Finding the biaxial strain in the (11-20) plane that gives BaCd2P2 (P-3m1) the wanted band gap

So here's the problem: for BaCd2P2 (P-3m1), what biaxial strain in the (11-20) plane gives a band gap of 0.558 eV, to within 0.005 eV? We'll work it out with PBEsol calculations in GPAW. We took the structures as relaxed with PBE and then ran the calculations on them. Runs exist for -0.5, 0, +0.5 and +1 %. Those are the only settings we can pick from.

At 0 %, the first calculation comes out at 0.601 eV.
That's over the target, and a single run doesn't show the direction. So we try +1 %, and that gives 0.513 eV.
A linear estimate from the last two points puts the target near +0.49 %. So we go to +0.5 %, the closest available setting, and get 0.558 eV.
That meets the target of 0.558 eV within the tolerance. The search took three runs in total.